This search goes through 10 crystals of space group C2/m one at a time, calculating the formation energy with PBEsol in the unnamed code, until one reaches −1.960 eV/atom within 0.080 eV/atom.

Below, for each candidate, is its mean atomic mass, which is known beforehand.

| candidate | mean atomic mass (u) |
|---|---|
| SrCaCd4As4 | 87.70 |
| Sc3AlGa2N6 | 32.11 |
| CdSn5Se6 | 98.32 |
| Zn6SeS5 | 52.63 |
| La2GaAg3O6 | 63.93 |
| ZrTi2Mo2N5 | 44.89 |
| Ga4Ru3 | 83.16 |
| In3Sn | 115.79 |
| V2Mn2O7 | 29.43 |
| Sc7AlN8 | 28.36 |

For crystals of space group C2/m, earlier data show a higher formation energy mostly accompanying a higher mean atomic mass. That trend informs which candidate comes next.

Starting with SrCaCd4As4: −0.604 eV/atom. That is too high, so a crystal with a lower mean atomic mass is next: Sc3AlGa2N6, whose mean atomic mass is 32.11 u. It gives −1.194 eV/atom. Above target, hence a candidate with a lower mean atomic mass: Sc7AlN8, with 28.36 u, giving −1.939 eV/atom. This is the crystal we were looking for, so the search stops here.